Selecting one of the single layers by its ionisation energy

Aim: to find which of 13 single layers has an ionisation energy of 6.988 eV, within 0.080 eV. The ionisation energy is calculated with LDA in Quantum ESPRESSO 7.5, one candidate at a time. Structural relaxation preceded these calculations and was done with r2SCAN. Earlier calculations give the following values of band gap for the candidates.

| candidate | band gap (eV) |
|---|---|
| YTe2I2 | 1.050 |
| LaTe2I2 | 1.142 |
| Zn3CdBr8 | 3.218 |
| AlTe | 1.384 |
| SbBrO | 1.698 |
| GeSn2Se6 | 0.307 |
| BiBrO | 2.306 |
| NbS2Cl2 | 1.642 |
| TiS3 | 0.166 |
| ZrTe2I2 | 0.986 |
| ZrS3 | 1.056 |
| AlGaTe2 | 1.261 |
| InSe | 1.344 |

For single layers, previous results show that the ionisation energy is mostly higher where the band gap is larger. The next candidate is chosen with this in mind. Candidate 1: NbS2Cl2. Result: 5.895 eV. The result falls short of the target. The next candidate therefore has a larger band gap: BiBrO (2.306 eV), which gives 7.521 eV. Above target. Next: SbBrO, smaller band gap (1.698 eV). Result: 7.026 eV. This is the crystal that was sought, and the search ends.